This search sought the strain along [010] under uniaxial stress giving WSnO5 (C2) a density of 7.51 g/cm³, within 0.01 g/cm³. All runs used PBEsol with VASP. Runs were possible only at 0, +1, +2 and +3 %.

A first calculation at +1 % returned 7.57 g/cm³. The last value came out too high. As stretching a crystal usually lowers its density, the appropriate side was clear, and +3 % produced 7.51 g/cm³. That met the target of 7.51 g/cm³ within the tolerance, which closed the search.